At which biaxial strain in the (001) plane does the Fermi velocity of Fe2CoPd (P4/mmm) come to 3.15 ×10⁵ m/s, within 0.01 ×10⁵ m/s? Calculations with PBE, carried out in VASP 6.6.1, are used to answer this. Calculations can be carried out only at the following settings: -3.6, -2.4, -1.2 and 0 %.

The first run, at 0 %, gives 3.23 ×10⁵ m/s. The first run, at the extreme setting, gave a value that was too high, which leaves only one direction open. The run at −2.4 % comes next and yields 3.04 ×10⁵ m/s. A linear estimate from the last two results places the target at about −1.0 %. The closest setting available, −1.2 %, gives 3.16 ×10⁵ m/s. The result agrees with the target of 3.15 ×10⁵ m/s within the tolerance, so the search is complete after three runs.

All of the runs discussed above appear in the following table, in chronological order.

```
strain (%)	mean Fermi velocity (×10⁵ m/s)
0	3.23
-2.4	3.04
-1.2	3.16
```